Among 11 crystals with the spinel structure that contain selenium, the search looks for a formation energy of -0.692 eV/atom, allowing 0.050 eV/atom. Each candidate is calculated separately with PBE in GPAW.

From earlier calculations, the volume per atom is known for each candidate. The values are:

```
candidate  volume per atom (Å³)
ZnCr2Se4                  21.18
MgIn2Se4                  26.70
MgSc2Se4                  25.25
Lu2MgSe4                  27.35
Mn2ZnSe4                  21.74
LiMn2Se4                  21.11
Na2WSe4                   28.90
Y2MgSe4                   28.40
MgCr2Se4                  22.19
CaY2Se4                   30.95
Y2ZnSe4                   27.24
```

The choice of the next candidate follows a trend from earlier results for crystals with the spinel structure that contain selenium: where the volume per atom is larger, the formation energy is mostly lower. The search starts with Y2ZnSe4, which gives -1.530 eV/atom. The result falls short of the target. Next comes MgCr2Se4, whose volume per atom is smaller at 22.19 Å³. Result: -0.741 eV/atom. The search ends with this crystal.